Using PBEsol in VASP 6.6.1, we calculate the elastic constant C11 of one candidate after another from 12 crystals of space group R3m until one comes within 4 GPa of 155 GPa. Each candidate's volume per atom, known from earlier work of this kind, is given in the table that follows.

| candidate | volume per atom (Å³) |
|---|---|
| KNbO3 | 12.83 |
| ZnBe3SeS3 | 16.12 |
| Al4GaSb2As3 | 25.38 |
| MnCdTeSe | 29.00 |
| Tl3SbTe3 | 33.33 |
| InBP2 | 17.86 |
| Mg2AsI | 31.21 |
| Al5As3P2 | 21.91 |
| CdPb3Te2Se2 | 29.16 |
| GaInSbP | 26.89 |
| Al3Ga2AsP4 | 20.80 |
| Mg2Zn3SeS4 | 21.16 |

The choice is guided by earlier results for crystals of space group R3m, in which those with a larger volume per atom mostly have a lower elastic constant C11. Starting with Al4GaSb2As3, we obtain an elastic constant C11 of 110 GPa. As the result lies below the target, the next choice is Al3Ga2AsP4, with a smaller volume per atom of 20.80 Å³. It gives 155 GPa. That matches the target, 155 GPa, and the search ends here.